Among 9 crystals that contain magnesium, a crystal is sought whose maximum zone-centre phonon frequency without LO shift equals 282.2 cm⁻¹, within 20.0 cm⁻¹. Each candidate is calculated in turn with r2SCAN in the unnamed plane-wave code.

Earlier calculations give the mean nearest-neighbour distance of each candidate, as listed below.

```
candidate           mean nearest-neighbour distance (Å)
MgZnGe2O6 (R3)                                   1.8948
MgH2 (Pnma)                                      1.9829
Mg4Te3Se (Pm)                                    2.6910
Mg2AsH (P4/mmm)                                  2.2731
MgCdPb2As4 (I-4)                                 2.6513
Mg2Zn2CdS5 (I-4m2)                               2.3982
MgZnSn2O6 (R3)                                   2.0330
LaMg2TaO6 (C2/m)                                 2.0081
MgTi2GeO6 (R3)                                   1.9375
```

For crystals that contain magnesium, earlier results indicate that the maximum zone-centre phonon frequency without LO shift is mostly lower where the mean nearest-neighbour distance is larger. This trend guides the choice.

First in line is Mg2AsH. Its calculated maximum zone-centre phonon frequency without LO shift is 882.7 cm⁻¹. Since the result exceeds the target, the next candidate is Mg4Te3Se, with a larger mean nearest-neighbour distance of 2.6910 Å. Its result is 285.5 cm⁻¹. With this value inside the tolerance, the search is complete after two runs.